The question is at which biaxial strain in the (001) plane the density of CdMoTeO6 (P-42_1m) reaches 5.49 g/cm³, within 0.01 g/cm³. Calculations with PBE+D3(BJ) in VASP answer it. Calculations are available only at -1, 0, +1 and +2 %, so the answer must be chosen from these settings.

At 0 %, the starting point, the result is 5.63 g/cm³. The value so far is too high. Since stretching a crystal usually lowers its density, the next run uses +1 %, which gives 5.56 g/cm³.

A straight line through the last two runs reaches the target near +2.0 %. The nearest available setting, +2 %, gives 5.49 g/cm³. With this result inside the tolerance, the search stops.